Target: a volume per atom of 21.39 Å³ ± 0.04 Å³ for GaP (zinc blende). Setting varied: biaxial strain in the (111) plane. Method: PBE in VASP. Runs are available only at -0.8, 0, +0.8 and +1.6 %.

The first run, at 0 %, gives 20.84 Å³. The last result is too low. Given that stretching a crystal usually gives it more volume, the search continues with +1.6 %. The result there is 21.37 Å³. This meets the target of 21.39 Å³ within the allowed deviation. No further runs are needed.